# Finding a Fermi velocity match among crystals of space group P4/mmm that contain antimony

Search across 11 crystals of space group P4/mmm that contain antimony. Target Fermi velocity: 10.477 ×10⁵ m/s ± 0.200 ×10⁵ m/s. Each candidate is run with PBE in VASP 6.6.1. Earlier calculations supply mean nearest-neighbour distance for all candidates, listed below.

```json
[
  {"candidate": "Li2MgSb", "mean nearest-neighbour distance (Å)": 3.017},
  {"candidate": "GeSb", "mean nearest-neighbour distance (Å)": 2.926},
  {"candidate": "InCu2Sb", "mean nearest-neighbour distance (Å)": 2.936},
  {"candidate": "MgCuSbBr", "mean nearest-neighbour distance (Å)": 2.676},
  {"candidate": "InNi2Sb", "mean nearest-neighbour distance (Å)": 2.779},
  {"candidate": "Cd2SbI", "mean nearest-neighbour distance (Å)": 3.092},
  {"candidate": "InPd2Sb", "mean nearest-neighbour distance (Å)": 2.912},
  {"candidate": "NaSb", "mean nearest-neighbour distance (Å)": 3.297},
  {"candidate": "InAu2Sb", "mean nearest-neighbour distance (Å)": 3.064},
  {"candidate": "SbBrO2", "mean nearest-neighbour distance (Å)": 2.149},
  {"candidate": "InSb", "mean nearest-neighbour distance (Å)": 3.339}
]
```

Earlier results on crystals of space group P4/mmm that contain antimony show a trend: where mean nearest-neighbour distance is larger, Fermi velocity is mostly higher. Candidates are chosen with this in mind.

1. Starting with Cd2SbI, the Fermi velocity comes out as 8.589 ×10⁵ m/s.
2. The result is below target, so NaSb, with a larger mean nearest-neighbour distance of 3.297 Å, is next. It gives 10.550 ×10⁵ m/s.

Match found after two runs: this is the crystal that was sought.